Here the biaxial strain in the (010) plane serves as the setting to be tuned. The goal is a mean nearest-neighbour distance of 2.3749 Å for W3MoS8 (Imm2), within 0.0008 Å, as calculated with LDA in SIESTA. Runs could be carried out at -3, -2, -1 and 0 % and at no other setting.

Starting at 0 %, the calculation returns 2.3909 Å. The last result was too high. The correction follows from the fact that stretching a crystal usually moves its atoms apart. The next run was made at -1 %. This gave 2.3851 Å. A linear estimate puts the target at roughly -2.8 %. The nearest setting, -3 %, gives 2.3746 Å. This value is within the tolerance. The search ends after three runs.